## Picking a crystal from crystals that contain indium by its maximum zone-centre phonon frequency without LO shift

We search 10 crystals that contain indium for a maximum zone-centre phonon frequency without LO shift of 299.59 cm⁻¹, within 20.00 cm⁻¹, running MACE-MPA-0 in MACE for one candidate at a time.

We start from the bulk modulus of each candidate, known from earlier calculations:

```
candidate           bulk modulus (GPa)
Ga2In3Sb5 (R3m)                   43.9
GaInCu2O4 (P-3m1)                129.0
Al2Ga2InSb5 (Imm2)                48.7
AlGaIn3P5 (Cm)                    78.2
ScAl3In2N6 (P3m1)                157.7
GaIn5Sb3As3 (Cm)                  45.1
GaIn5As3P3 (Cm)                   62.0
AlInCO (P6_3mc)                  161.7
Be4InAu3 (R3)                    134.9
SrInSn (Pnma)                     33.4
```

The choice is guided by earlier results for crystals that contain indium, where a higher bulk modulus mostly went along with a higher maximum zone-centre phonon frequency without LO shift.

Candidate one: Be4InAu3. Result: 364.08 cm⁻¹. The last value is too high. A lower bulk modulus points to GaInCu2O4, at 129.0 GPa, which gives 658.05 cm⁻¹. With GaInCu2O4, the value moved the wrong way despite the guide, which shows that the bulk modulus does not decide everything. We carry on. The next candidate, Al2Ga2InSb5, has a lower bulk modulus of 48.7 GPa and gives 288.17 cm⁻¹. The result is close enough to 299.59 cm⁻¹, so we have found the crystal we were after.